For Nb2V2CN3 (Imm2), the strain along [001] under uniaxial stress that gives a density of 7.10 g/cm³, within 0.01 g/cm³, is sought here with r2SCAN in VASP. Calculations can be carried out only at the following settings: -3, -1.5, 0, +1.5 and +3 %.

A first run at +3 % yields 7.04 g/cm³. Physically, stretching a crystal usually lowers its density. The value so far being too low, the next run uses 0 % and produces 7.16 g/cm³.

A straight line through the last two runs reaches the target at about +1.5 %. The nearest available setting is +1.5 %, which gives 7.10 g/cm³. That result lies within the tolerance, so the search stops here after three runs.